This search goes through 16 crystals that contain germanium to find one with a minimum direct gap of 4.3 eV, within 0.2 eV. The minimum direct gap is calculated with PBE in VASP, one candidate at a time. As a preparation step, all crystal structures were relaxed with LDA. The mean atomic mass of each candidate is already known, as listed in the table below.

| candidate | mean atomic mass (u) |
|---|---|
| MgGeO3 (R-3) | 28.99 |
| MgZnGe2O6 (R3) | 33.09 |
| Hf2SiGeO8 (I-4) | 48.81 |
| Ge3N4 (P31c) | 39.13 |
| KGe3P3 (Pmc2_1) | 49.99 |
| Ge5Te4S (Cm) | 90.56 |
| HfSiGe2O8 (C2/m) | 39.99 |
| GeO2 (P6_222) | 34.88 |
| Si5Ge (C2/m) | 35.51 |
| Zn2GeS4 (I-42m) | 47.38 |
| Cs2GeCl6 (Fm-3m) | 61.24 |
| Zr2SiGeO8 (I-4) | 34.26 |
| GeO2 (P3_121) | 34.88 |
| SiGeSn2O8 (I-4) | 38.84 |
| SiGe2SnO8 (C2/m) | 35.00 |
| SiGe7 (P3m1) | 67.06 |

Here a trend helps: among crystals that contain germanium, a higher mean atomic mass mostly goes with a smaller minimum direct gap, according to earlier results. This guides which candidate to try next.

1. The first candidate is SiGe2SnO8, and its minimum direct gap comes out as 2.3 eV.
2. That falls short, so the next candidate is MgZnGe2O6, with a lower mean atomic mass of 33.09 u. Its result is 3.4 eV.
3. Because the result is too low, we choose MgGeO3, whose mean atomic mass of 28.99 u is lower. Its result is 4.4 eV.

Here we have found the crystal we wanted, after three runs.